### Finding the pressure that gives AlGaIn2AsP3 (Pmm2) a wanted minimum direct gap

Using HSE06@PBE in GPAW, the minimum direct gap of AlGaIn2AsP3 (Pmm2) is calculated at several values of the pressure until it comes to 1.64 eV, within 0.01 eV. Before these calculations, the structures had been relaxed with PBE. Possible runs are restricted to the settings 0, 1, 2 and 3 GPa.

The first run, at 0 GPa, gives 1.54 eV. First run: extreme setting, value too low. Only the settings on one side remain, so 1 GPa comes next. Result: 1.64 eV. Since this lies within the tolerance, the setting is accepted and the search ends.